**The biaxial strain in the (0001) plane at which Cd2TeSe (P3m1) attains a specified band gap**

At which biaxial strain in the (0001) plane does the band gap of Cd2TeSe (P3m1) reach 0.80 eV, within 0.01 eV? This is determined here through GLLB-SC calculations in GPAW. The structures used here are those obtained from an earlier relaxation with PBE. The runs were restricted to -1.5, 0, +1.5 and +3 %, and no other settings can be evaluated.

The search begins at 0 %, which gives 0.72 eV. The value falls short of the target, and one run alone does not indicate the direction of change. A second run at +1.5 % yields 0.77 eV. From the last two runs, a linear estimate puts the target at approximately +2.4 %. The nearest setting that can be used is +3 %, which gives 0.80 eV. The target is thereby reached within the tolerance, which ends the search after a total of three runs.

The complete record of runs, in the order in which they were made, is as follows.

```
strain (%)  band gap (eV)
0                    0.72
1.5                  0.77
3                    0.80
```